### Biaxial strain in its plane required for a target mean nearest-neighbour distance of GeBiSbSe4 (single layer)

At which biaxial strain in its plane does the mean nearest-neighbour distance of GeBiSbSe4 (single layer) reach 2.804 Å, within 0.001 Å? Calculations with PET-OMat-S in UPET answer this. Calculations are available only at -1.2, 0, +1.2 and +2.4 %.

At 0 %, the first result is 2.812 Å. So far the value is too high, and stretching a crystal usually moves its atoms apart. This points to −1.2 %, which gives 2.804 Å. The target 2.804 Å is met within the tolerance, which ends the search after two runs.